The share of Si replaced by Sb at which the gap between filled and empty levels of SiO2 (C2) reaches 1.322 eV, within 0.050 eV, is sought by calculations with r2SCAN in GPAW. Structural relaxation had been carried out separately, with PBEsol, prior to these calculations. The available settings are limited to 0, 5, 12.5 and 25 %.

A first run is made at 5 % and gives 1.440 eV.

This is too high, and one run does not show which way to go, so a second run is made at 12.5 %. It gives 1.320 eV.

With this, 1.322 eV is reached within the tolerance, and no further setting is tried.

Interpolation between the runs places exactly 1.322 eV at about 12.38 %.